9 crystals of space group R-3 that contain oxygen. Looking for a minimum direct gap of 3.984 eV (within 0.080 eV). One calculation per candidate, r2SCAN in the unnamed code. Note on geometry. Relaxed earlier with PBE, a different method.

Each candidate's mean atomic mass is already available. Here it is.

```
candidate,mean atomic mass (u)
Li2TaSbO6,41.3
Li2TaPO6,32.2
KSbO3,41.8
Li2TaVO6,34.2
GaInO3,46.5
ZnSiO3,28.3
MgTiO3,24.0
Li2TaNbO6,38.4
Li2TaAsO6,36.6
```

Among crystals of space group R-3 that contain oxygen, earlier results link a higher mean atomic mass to a smaller minimum direct gap in most cases. The choice follows this. Started with Li2TaAsO6. Got 3.558 eV. This is below the target, so a crystal with a lower mean atomic mass is next: Li2TaVO6, with 34.2 u. It gives 1.804 eV. Li2TaVO6 does not follow the rule. Other factors besides mean atomic mass matter. Going on. Under target, so lower mean atomic mass next. Candidate MgTiO3, mean atomic mass 24.0 u. Result: 4.011 eV. This is the crystal we were looking for. The search ends.